For ZrSnS4 (P2/m), we look for the pressure that brings the lattice parameter a to 5.5175 Å, within 0.0080 Å. Each setting is calculated with LDA, using VASP. The available settings are 0, 0.5, 1, 1.5 and 2 GPa. Runs at other values are not possible.

At 0 GPa the result is 5.6118 Å.
The value so far is too high. Since pressure usually shortens the lattice parameters, the next setting should lie on the side that corrects this, so the next run uses 1 GPa. It gives 5.5178 Å.
That is within tolerance: 1 GPa gives 5.5178 Å, after two runs in all.